The aim is to determine at which biaxial strain in the (0001) plane the density of TaN (NiAs type) reaches 15.9 g/cm³, within 0.1 g/cm³. This is addressed with calculations at the PET-OMat-S level in UPET 0.3.1. Calculations are available only at -4.5, -3, -1.5 and 0 %.

The first run, at 0 %, gives 14.8 g/cm³. The value obtained so far is too low. Since stretching a crystal usually lowers its density, the next setting is −3 %, which gives 15.5 g/cm³. A linear estimate from the last two runs places the target at about −4.7 %. The run is made at −4.5 %, the nearest available setting, and gives 15.9 g/cm³. This satisfies the tolerance. The search therefore ends, having required three runs in total.